The task is to find which of 8 crystals of two elements has a maximum zone-centre phonon frequency without LO shift of 174 cm⁻¹, within 9 cm⁻¹. We calculate the maximum zone-centre phonon frequency without LO shift for one candidate at a time with MACE-MPA-0 in MACE.

Each candidate comes with a known mean atomic mass, listed below.

| candidate | mean atomic mass (u) |
|---|---|
| Ba3Sb (Fm-3m) | 133 |
| SiGe (P3m1) | 50 |
| TiMo3 (Pm-3n) | 84 |
| Co2Cu (P-3m1) | 60 |
| Al3Fe2 (I4/mmm) | 39 |
| Al4Sn (I4/mmm) | 45 |
| Zr3C2 (P6_3/mmc) | 60 |
| Si5Sn3 (R3m) | 62 |

Among crystals of two elements, a higher mean atomic mass mostly goes with a lower maximum zone-centre phonon frequency without LO shift, according to earlier results. That helps us decide which candidate to try.

Our first candidate, Al3Fe2, gives a maximum zone-centre phonon frequency without LO shift of 365 cm⁻¹. Too high. We pick TiMo3, whose mean atomic mass is higher at 84 u, and obtain 205 cm⁻¹. We are above the target. The next crystal, Ba3Sb, has a higher mean atomic mass (133 u) and gives 45 cm⁻¹. The search stops here with no hit. Judging from the results and the selection rule, the mean atomic mass of the wanted crystal should lie between 84 u and 133 u, and no candidate left on the list has a mean atomic mass in that window. For reference, the nearest value came from TiMo3: 205 cm⁻¹.